**Setting the ionisation energy of CrPS4 (single layer) by adjusting the biaxial strain in its plane**

Here I determine the biaxial strain in its plane at which CrPS4 (single layer) reaches an ionisation energy of 5.711 eV, within 0.006 eV, by calculation with PBEsol in VASP. Runs are only possible at -1, -0.5, 0, +0.5 and +1 %.

Starting at 0 %, I get 5.645 eV.

The result falls short of the target. I do not yet know the direction, so I try +1 % next, giving 5.708 eV.

I am now within the tolerance of the target and stop after two runs.